At what biaxial strain in the (001) plane does the density of Al3NiRu2 (Cmmm) reach 7.290 g/cm³, within 0.010 g/cm³? We answer this with calculations using PBEsol in Quantum ESPRESSO. Only the following settings are available for runs: -1.5, -0.75, 0, +0.75 and +1.5 %.

The run at −1.5 % comes first and gives 7.578 g/cm³. Here stretching a crystal usually lowers its density. With the value so far too high, that places the next run at −0.75 %, and the result there is 7.507 g/cm³. If the value changes linearly, the target lies at about +1.54 %. So we take +1.5 %, the nearest setting, and find 7.296 g/cm³. Since this is within the tolerance, the search is finished after three runs.